Looking through crystals that contain lead for a wanted elastic constant C11

Candidates: 12 crystals that contain lead. Wanted: an elastic constant C11 of 177.08 GPa, allowing 8.00 GPa. Each is calculated in turn with PBE in VASP 6.6.1. Mean nearest-neighbour distance for each candidate, from earlier calculations:

<table>
<tr><th>candidate</th><th>mean nearest-neighbour distance (Å)</th></tr>
<tr><td>RbPbI3 (cubic perovskite)</td><td>3.459</td></tr>
<tr><td>CdPb3S4 (R-3m)</td><td>2.916</td></tr>
<tr><td>LaSnPb2 (P4/mmm)</td><td>3.480</td></tr>
<tr><td>Li2PbPN (P4/mmm)</td><td>2.266</td></tr>
<tr><td>FePb2H6 (Fm-3m)</td><td>1.839</td></tr>
<tr><td>HfAl2PbO6 (P4/mmm)</td><td>1.998</td></tr>
<tr><td>CdPb2Te2Se (P-3m1)</td><td>3.093</td></tr>
<tr><td>Sr2HfPbO6 (Fm-3m)</td><td>2.249</td></tr>
<tr><td>ZnPb2Se3 (P-3m1)</td><td>2.919</td></tr>
<tr><td>PbSb2O6 (P-31m)</td><td>2.089</td></tr>
<tr><td>Pb2TeSe (R-3m)</td><td>3.156</td></tr>
<tr><td>SiPbO3 (cubic perovskite)</td><td>2.029</td></tr>
</table>

Guide for the search: among crystals that contain lead, the mean nearest-neighbour distance and the elastic constant C11 have mostly moved in opposite directions in earlier results, a larger mean nearest-neighbour distance going with a lower elastic constant C11.

First candidate: Li2PbPN, elastic constant C11 125.74 GPa. Result below target. Next candidate HfAl2PbO6, whose mean nearest-neighbour distance of 1.998 Å is smaller. It gives 331.78 GPa. Linear estimate from the last two results: target near a mean nearest-neighbour distance of 2.199 Å. Closest remaining candidate is Sr2HfPbO6 (2.249 Å). Result: 261.14 GPa. Nothing found after three runs. The results and the guiding rule place the wanted mean nearest-neighbour distance between 2.249 Å and 2.266 Å. No candidate left untried lies there. Nearest was Li2PbPN, with 125.74 GPa.